For Al2PN (P3m1), we want the biaxial strain in the (10-10) plane that gives a mean nearest-neighbour distance of 2.008 Å within 0.001 Å. Calculations with PET-MAD-S 1.6 in UPET settle this. The set of possible settings is limited to -1.2, 0, +1.2 and +2.4 %.

Starting at 0 %, we get 2.021 Å.
Because stretching a crystal usually moves its atoms apart, a value that is too high calls for −1.2 % next. This run gives 2.008 Å.
That is close enough to the target of 2.008 Å, and the search stops.